Which of 11 crystals that contain arsenic has a minimum direct gap of 1.27 eV, within 0.08 eV? The minimum direct gap is calculated for one candidate at a time. The calculations use G0W0@PBE in VASP. The crystal structures were relaxed beforehand with PBEsol. No calculation is needed for the mean atomic mass. It is known for every candidate, as listed.

| candidate | structure | mean atomic mass (u) |
|---|---|---|
| Al2SbAs | Pmn2_1 | 62.7 |
| HgAs2O6 | P-31m | 49.6 |
| Al2GaAsP2 | Imm2 | 43.4 |
| Al3SbAs2 | I-4m2 | 58.8 |
| Al3AsP2 | P3m1 | 36.3 |
| Al4Sb3As | P-4m2 | 68.5 |
| In4AsP3 | Cm | 78.4 |
| LaAlAsP | P3m1 | 67.9 |
| Ga3As2P | P3m1 | 65.0 |
| Ga5AsP4 | I-4 | 54.7 |
| AlGaIn2SbAs3 | Pmm2 | 84.1 |

The choice is guided by earlier results. In crystals that contain arsenic, the mean atomic mass and the minimum direct gap mostly move in opposite directions. A higher mean atomic mass points to a smaller minimum direct gap.

First comes Ga3As2P. Its result is 1.64 eV. This lies above the target. A higher mean atomic mass should help. Al4Sb3As is taken next, with a mean atomic mass of 68.5 u. The result is 1.49 eV. Draw a straight line through the last two results. It reaches the target near a mean atomic mass of 73.6 u. The closest remaining candidate is In4AsP3, with 78.4 u. Its result is 0.88 eV. In all, three runs were made. None of them gave the wanted crystal. By the rule that guided the search, its mean atomic mass should be between 68.5 u and 78.4 u. No untried candidate has a mean atomic mass in that range. The closest value, 1.49 eV, was found for Al4Sb3As.